For GeSn5C4 (R3m), the pressure giving a lattice parameter a of 3.53 Å, within 0.01 Å, is located through MACE-MPA-0 calculations in MACE 0.3.16. Calculations can be set up at 0, 5, 10, 15 and 20 GPa and at no other settings.

A first calculation at 0 GPa yields 3.61 Å. The current value is too high, and pressure usually shortens the lattice parameters. The search therefore moves to 10 GPa. The result there is 3.53 Å. The result lies within the tolerance, and no further runs are needed.